Which share of Mg replaced by Al puts the maximum zone-centre vibration frequency of Mg (hcp) at 291.53 cm⁻¹, within 3.00 cm⁻¹? Calculations with r2SCAN in VASP settle it. Runs are only available at 0, 25, 50 and 75 %.

The first run, at 0 %, gives 266.23 cm⁻¹. Since the starting run used an extreme setting and fell short, everything left lies on one side of it. 50 % is next and gives 318.19 cm⁻¹. The last two runs, joined by a straight line, put the target near 24 %. The closest available, 25 %, gives 290.91 cm⁻¹. Close enough to 291.53 cm⁻¹, so that ends the search after three runs.

The runs described above, in order:

```
share replaced (%)	max. vibration at Γ (cm⁻¹)
0	266.23
50	318.19
25	290.91
```